# Finding the share of Cd replaced by Zn that gives CdTe (zinc blende) a chosen shear modulus

At which share of Cd replaced by Zn does the shear modulus of CdTe (zinc blende) reach 15.0 GPa, within 0.6 GPa? Calculations with LDA in VASP 6.6.1 answer this. The choice is limited to 0, 25, 50, 75 and 100 %, since runs are possible only there.

A first run at 100 % yields 26.4 GPa. At the first setting, which lies at one end of those available, the value is too high. It follows that the next candidate is 50 %. This run gives 19.2 GPa. Through the last two results, a straight line meets the target at about 21 %, so the next run is at 25 %. It gives 17.4 GPa. The step was in the right direction but too short. Going on to 0 % gives 15.0 GPa. The result is within the tolerance, and no further run is needed.